Which of 12 crystals that contain cadmium had an elastic constant C33 of 134.75 GPa, to within 2.00 GPa, was determined by calculating one candidate at a time with Stillinger-Weber in LAMMPS 22 Jul 2025. Earlier calculations had already given the mean nearest-neighbour distance of every candidate. These values were as follows.

```
candidate    structure  mean nearest-neighbour distance (Å)
Cd4TeS3           P3m1                                2.554
Zn6Cd2SeS7        P3m1                                2.368
Zn3CdSe4          P3m1                                2.468
Zn2CdTe3        P6_3mc                                2.663
ZnCd2Se2S        I-4m2                                2.504
Cd4Hg2Te5Se       P3m1                                2.754
Cd2SeS           P-4m2                                2.559
CdZnS2            P3m1                                2.385
ZnCd3Te3Se         R3m                                2.622
ZnCd7Te8          P3m1                                2.769
Zn4CdSe4S          R3m                                2.442
Zn5Cd2Te7          R3m                                2.659
```

Earlier results for crystals that contain cadmium had shown that those with a larger mean nearest-neighbour distance mostly had a lower elastic constant C33. This guided the choice of candidates.

The first candidate was ZnCd7Te8, with an elastic constant C33 of 73.75 GPa. Since the value was below the target, the search moved to a smaller mean nearest-neighbour distance with CdZnS2, at 2.385 Å, which gave 135.20 GPa. This was the crystal that had been looked for, and the search ended.